Which biaxial strain in the (0001) plane gives Cs2O (R-3m) the wanted band gap

Search log for Cs2O (R-3m): which biaxial strain in the (0001) plane gives a band gap of 0.87 eV, with a tolerance of 0.01 eV? Each point is an LDA calculation in Quantum ESPRESSO 7.5. The geometries used here come from an earlier relaxation with PBEsol. Available settings for the runs: -1.5, 0, +1.5 and +3 %, and no others.

A first run is made at 0 % and gives 0.82 eV. The value lies below the target. Since one run cannot tell which direction helps, a second is made at +3 %, with 0.71 eV. Fitting a straight line to the last pair of runs points to about -1.4 %. At -1.5 %, the nearest setting on offer, the result is 0.87 eV. This meets the tolerance. Search finished.

Runs so far, in chronological order:

| strain (%) | band gap (eV) |
|---|---|
| 0 | 0.82 |
| 3 | 0.71 |
| -1.5 | 0.87 |